Using PBEsol in VASP, I look for the strain along [110] under uniaxial stress at which FePd6Pt (P4/mmm) reaches a volume per atom of 14.46 Å³, within 0.01 Å³. Available settings: 0, +1.2, +2.4 and +3.6 %. Calculations at other settings are not possible.

Run one, at 0 %: 14.31 Å³. My current result is too low, and stretching a crystal usually gives it more volume. I therefore chose +1.2 % and obtained 14.36 Å³.

The linear estimate from the last two runs is about +3.6 %. I run the closest setting, +3.6 %, and get 14.46 Å³. This result lies within the tolerance of the target, and I stop after three runs.